Our aim was to identify, among 9 crystals of space group P6_3/mmc, a crystal with an elastic constant C33 of 492.01 GPa to within 20.00 GPa. Each candidate's elastic constant C33 was calculated in turn with PET-OMat-S in UPET.

Earlier calculations have already given the volume per atom for every candidate, and these values are collected in the following table.

\begin{tabular}{lr}
\hline
candidate & volume per atom (Å³) \\
\hline
Nb2Al3Pt & 15.86 \\
Li3Sb & 19.81 \\
MoN & 10.09 \\
La2Sn & 32.09 \\
RuWN2 & 10.20 \\
HfNb2C & 16.35 \\
Hf4AlN3 & 13.76 \\
La2Ge & 28.40 \\
La2Pb & 33.19 \\
\hline
\end{tabular}

For crystals of space group P6_3/mmc, previous results indicate that the elastic constant C33 tends to be lower where the volume per atom is larger, and the choice of the next candidate followed this trend.

We began with Hf4AlN3 and obtained an elastic constant C33 of 312.13 GPa. With the value below the target, we moved to MoN, whose volume per atom of 10.09 Å³ is smaller, and found 737.93 GPa. Drawing a straight line through the two most recent results points to a volume per atom of roughly 12.21 Å³. Among the candidates left, RuWN2 lies closest, at 10.20 Å³, and its calculation returned 486.52 GPa. With this result the sought crystal had been found, and no further candidates were examined.